Matching a wanted elastic constant C11 within a set of elemental crystals

This brief records a search among 8 elemental crystals for an elastic constant C11 of 102.33 GPa (tolerance 10.00 GPa). Each candidate is calculated in turn with SIESTA at the RPBE level. For each candidate, the volume per atom has already been calculated. These values are as follows.

| candidate | structure | volume per atom (Å³) |
|---|---|---|
| Ge | diamond | 25.43 |
| C | diamond | 5.84 |
| Nb | bcc | 18.50 |
| Sc | bcc | 25.66 |
| Ta | bcc | 18.65 |
| Ca | fcc | 42.33 |
| Sn | diamond | 38.41 |
| Li | bcc | 20.68 |

The selection is guided by a trend seen in earlier results for elemental crystals: those with a larger volume per atom tend to have a lower elastic constant C11.

For the first candidate, Nb, the elastic constant C11 comes out as 236.70 GPa. The result is too high, so a crystal with a larger volume per atom is taken next: Ge, with a volume per atom of 25.43 Å³. It gives 99.10 GPa. This is the crystal that was sought, and the search ends here.